## Finding the biaxial strain in the (010) plane that gives W3C (Pnma) a desired volume per atom

The question addressed here is at which biaxial strain in the (010) plane the volume per atom of W3C (Pnma) reaches 12.976 Å³, within 0.008 Å³, and it is answered by MACE-MPA-0 calculations in MACE 0.3.16. Calculations are available only at -2.4, -1.6, -0.8 and 0 %, so the answer can be given only in terms of these settings.

The first run, at 0 %, gives 13.147 Å³. The present value is too high. Given that stretching a crystal usually gives it more volume, the appropriate step is towards -1.6 %, and the run at that setting returned 13.007 Å³.

The last step went in the right direction but not far enough, so the next run is made further on, at -2.4 %, giving 12.978 Å³. This meets the target: at -2.4 % the value is 12.978 Å³, reached after three runs in total.